Search for a specified net spin moment per atom in crystals of space group C2/m

Which of 11 crystals of space group C2/m has a net spin moment per atom of 0.183 μB, within 0.010 μB? We answer this by calculating the net spin moment per atom of one candidate after another with optB88-vdW in SIESTA.

Earlier calculations provide the mean nearest-neighbour distance of each candidate, listed as follows.

| candidate | mean nearest-neighbour distance (Å) |
|---|---|
| CrPS4 | 2.15 |
| Ti2NbMoO8 | 1.99 |
| MnCl2 | 2.54 |
| MnPS3 | 2.18 |
| FePS3 | 2.16 |
| Ta5CrC6 | 2.20 |
| MnBiS3 | 2.44 |
| TaNbV2O8 | 2.00 |
| MnBiTe3 | 2.81 |
| Zr5VN6 | 2.24 |
| ZnCu2Cl6 | 2.45 |

For crystals of space group C2/m, earlier results indicate that the net spin moment per atom is mostly smaller where the mean nearest-neighbour distance is larger. This trend guides the search.

The calculation begins with Zr5VN6 and yields 0.145 μB. Since the result falls short of the target, the next candidate has a smaller mean nearest-neighbour distance. This is MnPS3 (2.18 Å), which gives 0.000 μB. With MnPS3, the result departs further from the target, contrary to expectation. Factors other than the mean nearest-neighbour distance therefore matter, and we continue. Being below the target, the result calls for a smaller mean nearest-neighbour distance. The next candidate, Ti2NbMoO8 at 1.99 Å, gives 0.178 μB. The search is thus complete after three runs, with this crystal as the result.